Find the pressure for which the volume per atom of GeSnN2 (R-3m) equals 12.858 Å³, within 0.030 Å³. The calculations use PBE and run in CP2K. Only the following settings can be computed: 0, 2.5, 5 and 7.5 GPa.

At 0 GPa, the first calculation gives 13.522 Å³. The value so far is too high. We know that pressure lowers the volume per atom. So the next setting is 2.5 GPa, on the side this points to. It gives 13.280 Å³.

By a linear estimate, the target is reached at about 6.9 GPa. We take 7.5 GPa, the nearest setting. The run gives 12.856 Å³. That is within the tolerance, and no further run is needed.